# Selecting among crystals that contain strontium by refractive index

Which of 12 crystals that contain strontium has a refractive index of 2.010, within 0.030? To answer this, the candidates are calculated one at a time with PBEsol in VASP 6.6.1.

The table below lists the minimum direct gap of each candidate. These values come from earlier calculations.

```json
[
  {"candidate": "SrHfO3", "structure": "Pnma", "minimum direct gap (eV)": 4.2},
  {"candidate": "SrSnO3", "structure": "Imma", "minimum direct gap (eV)": 1.9},
  {"candidate": "SrCd3F8", "structure": "Pm-3m", "minimum direct gap (eV)": 3.5},
  {"candidate": "NaSrP", "structure": "half-Heusler", "minimum direct gap (eV)": 1.8},
  {"candidate": "SrO", "structure": "NiAs type", "minimum direct gap (eV)": 3.0},
  {"candidate": "Sr2HfSnO6", "structure": "C2/m", "minimum direct gap (eV)": 4.2},
  {"candidate": "SrCl2", "structure": "Pnnm", "minimum direct gap (eV)": 5.3},
  {"candidate": "SrTi2SnO6", "structure": "P4mm", "minimum direct gap (eV)": 2.1},
  {"candidate": "BaSr2O3", "structure": "P-3m1", "minimum direct gap (eV)": 2.7},
  {"candidate": "SrSO3", "structure": "P2_1/m", "minimum direct gap (eV)": 4.4},
  {"candidate": "BaSrTe2", "structure": "R-3m", "minimum direct gap (eV)": 2.0},
  {"candidate": "Sr6HfO8", "structure": "Fm-3m", "minimum direct gap (eV)": 3.7}
]
```

The choice is guided by earlier results. For crystals that contain strontium, those with a larger minimum direct gap mostly show a lower refractive index. First, BaSrTe2 is calculated. The result is 2.508. This is too high. So the next candidate should have a larger minimum direct gap. It is Sr6HfO8, with a minimum direct gap of 3.7 eV. It gives 1.914. By a linear estimate, the target needs a minimum direct gap of about 3.4 eV. Among the remaining crystals, SrCd3F8 is closest (3.5 eV). It gives 1.645. This is further from the target than before, although the rule of thumb said otherwise. The case of SrCd3F8 shows that the minimum direct gap is not all that counts. The search goes on. Since we are below the target, we move to a smaller minimum direct gap and try SrTi2SnO6, with a minimum direct gap of 2.1 eV. This gives 2.614. On a straight line through the last two points, the target lies at a minimum direct gap of about 3.0 eV. SrO, with 3.0 eV, is nearest among those left. Its result is 2.000. This is the crystal that was looked for. The search ends here.